Among 12 crystals that contain silver, find one with a band gap of 1.13 eV (tolerance 0.08 eV). Calculations: PBE+D3 in CP2K, one candidate per run. Each candidate's formation energy, from earlier calculations:

```
candidate,structure,formation energy (eV/atom)
Ag2PbAsI,P3m1,-0.16
CuAg2TeS3I,Cm,-0.19
LiAgH2,R-3m,-0.11
Ag2P2Te5S,C2,0.02
GaAgTe2,I-42d,-0.27
In2Ag4SnSb,Pmm2,0.05
NaAgF2,R-3m,-1.84
NaAgBr2,R-3m,-1.14
KNaAgI3,Pmm2,-1.19
LiGa2AgTe4,I-4,-0.46
AgAuTe4,P2/c,-0.04
InCuAg2,Pmn2_1,-0.09
```

Earlier results for crystals that contain silver show that a higher formation energy mostly goes with a smaller band gap, which guides the choice here.

1. I started with Ag2PbAsI. Its band gap comes out as 0.46 eV.
2. As the value fell short of the target, LiGa2AgTe4, whose formation energy is lower at -0.46 eV/atom, was calculated next and gave 1.01 eV.
3. Too low. A lower formation energy should help, so the next candidate is NaAgBr2, with a formation energy of -1.14 eV/atom. It gives 2.06 eV.

Short answer: no hit. If the results so far and the search rule hold, the wanted crystal should have its formation energy between -1.14 eV/atom and -0.46 eV/atom, and the untried candidates all lie outside that range. Closest result: LiGa2AgTe4 with 1.01 eV.